**Search among crystals that contain zinc for a given mean nearest-neighbour distance**

We search 12 crystals that contain zinc for a mean nearest-neighbour distance of 1.977 Å, within 0.030 Å. One candidate is calculated at a time, with PBE in the unnamed code.

For all candidates, the mean atomic mass is known in advance:

```
candidate      structure  mean atomic mass (u)
ZnPb2Te2Se         P-3m1                   136
Zn2GeSnO6             R3                    42
Zn6SnSe7          I4/mmm                    76
Zn4Cd3HgSe8          R3m                    89
ZnCd2S3             Imm2                    64
MgZnSi2P3N            P1                    32
CaZn5             P6/mmm                    61
ZnCd3O4            P-43m                    58
Zn2In2CdO6           R3m                    52
MgZn2O3           Cmc2_1                    34
MgZn3Se2S2          P3m1                    55
Ba4ZnCd3Se4O4         Pm                    83
```

The search relies on a rule for crystals that contain zinc. From earlier results, those with a higher mean atomic mass mostly show a larger mean nearest-neighbour distance. We start with ZnCd3O4. It gives 2.090 Å. Too high. We pick a candidate with a lower mean atomic mass, Zn2In2CdO6 (52 u). The result is 2.067 Å. The result is above the target. Next is Zn2GeSnO6, whose mean atomic mass is lower, at 42 u. It gives 1.971 Å. This crystal meets the target of 1.977 Å. The search ends here.